The aim is to identify, among 11 crystals of three elements, a crystal with a minimum direct gap within 0.100 eV of 1.654 eV. The minimum direct gap is obtained with HSE03 in the unnamed plane-wave code for a single candidate at a time. The crystal structures had previously been relaxed with LDA, and these calculations were made on the relaxed structures.

As a guide, the table below gives the mean atomic mass, which is known for every candidate:

| candidate | mean atomic mass (u) |
|---|---|
| CaCo2O4 (spinel) | 32 |
| ZnCd3Te4 (P-43m) | 114 |
| ZrGe3O8 (Cmmm) | 36 |
| ScGa2N3 (P3m1) | 38 |
| MgSiN2 (R3m) | 20 |
| ZrTi3O8 (Cmmm) | 30 |
| Ga2BiN3 (P3m1) | 65 |
| AlGa2N3 (P6_3mc) | 35 |
| ZrHf3O8 (Cmmm) | 63 |
| In2CS (R3m) | 68 |
| GaAlP2 (P-4m2) | 40 |

For crystals of three elements, previous results indicate that the minimum direct gap is mostly smaller where the mean atomic mass is higher. The choice of the next candidate is based on this trend. ZrHf3O8 is calculated first and gives 5.302 eV. Being too high, this result points to a crystal with a higher mean atomic mass. The choice falls on ZnCd3Te4 (114 u), which yields 1.716 eV. This crystal therefore meets the requirement, and the search ends.